**Choice of a crystal among crystals that contain tantalum by longitudinal speed of sound**

The task is to find, among 9 crystals that contain tantalum, one with a longitudinal speed of sound of 4.051 km/s within 0.100 km/s. Candidates are calculated one by one with r2SCAN in the unnamed plane-wave code. The volume per atom of each candidate is known from earlier calculations and is listed below.

| candidate | structure | volume per atom (Å³) |
|---|---|---|
| Zr2TaNbN4 | P-6m2 | 11.265 |
| LiTaO3 | R3c | 10.511 |
| Ta2NbC3 | I4/mmm | 11.160 |
| KTaO3 | cubic perovskite | 12.707 |
| K2TaBiO6 | Fm-3m | 13.495 |
| Ta8Ni3Pt | P422 | 15.987 |
| TaVN | P4/nmm | 11.528 |
| Ti2TaW | Heusler | 16.552 |
| TaAg3Pt | Cm | 16.723 |

For crystals that contain tantalum, earlier results link a larger volume per atom to a lower longitudinal speed of sound in most cases. The choice of the next candidate follows this trend.

The first candidate is Ta2NbC3, with a longitudinal speed of sound of 7.283 km/s. The result is too high. A crystal with a larger volume per atom follows, TaAg3Pt at 16.723 Å³, and gives 4.046 km/s. This crystal meets the target of 4.051 km/s within the tolerance and is the one that was looked for.